The lattice parameter b of WSeS (single layer) should come to 5.900 Å, within 0.010 Å. I search over the share of W replaced by Nb, with PBE in CP2K 2026.2. Only 0, 25, 50, 75 and 100 % can be computed, so I stay with those.

The first run, at 25 %, gives 5.716 Å. Below the target. To find the direction, I add a run at 0 %. It gives 5.628 Å. A linear estimate gives about 77 %. I take 75 %, the nearest setting, and get 5.857 Å. From a straight line through the last two runs: about 89 %. Next run at 100 %, the closest I can use. Result: 5.930 Å. The search ends without a match. 75 % and 100 % are neighbouring settings whose results bracket 5.900 Å, yet both miss the tolerance. I keep 100 % as the closest, at 5.930 Å. Interpolating linearly, 5.900 Å would be reached at about 90 %.